This search looks among 9 crystals of 5 elements for one with a formation energy of −1.62 eV/atom, within 0.08 eV/atom. Candidates are calculated one by one with MACE-MPA-0 in MACE 0.3.16. Earlier calculations report the volume per atom for all candidates. The values are collected in the following table.

```
candidate       structure  volume per atom (Å³)
MgSc2In2CdO8           Pm                 13.77
Zn2Be3CdTe3Se3       P31m                 24.26
NaSr6LiIr2O12         R32                 14.32
CdHg3Te2SeS            Cm                 32.81
Al2Ga2As2PN            Cm                 19.16
ZrHfCo4Si2Ge2        Amm2                 14.05
HfTiTa4Nb4C10        P2/m                 11.31
ZnGa2In2CuO8           Pm                 12.15
Ba2SrTi2SnO9         Cmmm                 13.29
```

Among crystals of 5 elements, a larger volume per atom mostly goes with a higher formation energy. This follows from earlier results and guides the search. We start with ZrHfCo4Si2Ge2, which gives −0.62 eV/atom. This is too high, so the next candidate has a smaller volume per atom: ZnGa2In2CuO8, with 12.15 Å³. It gives −1.63 eV/atom. ZnGa2In2CuO8 gives −1.63 eV/atom and meets the target. The search took two runs.